This section follows a search for the biaxial strain in the (0001) plane at which the volume per atom of Fe2Ni (CdI2 type) equals 11.60 Å³ within 0.03 Å³, using PET-OMat-S in UPET 0.3.1. We cannot choose the setting freely, because runs are possible only at -2, -1, 0, +1 and +2 %.

The search begins at 0 %, where the value is 11.45 Å³. Our current result is too low. We know from physics that stretching a crystal usually gives it more volume. This points to +2 % as the next setting, and the calculation gives 11.74 Å³. From a straight line through the two latest points, the target should lie near +1.0 %. The closest setting available, +1 %, yields 11.60 Å³. This result is close enough to the target of 11.60 Å³, and the search stops after three runs.

All of the runs discussed so far are collected in the following table in the order they were carried out.

| strain (%) | volume per atom (Å³) |
|---|---|
| 0 | 11.45 |
| 2 | 11.74 |
| 1 | 11.60 |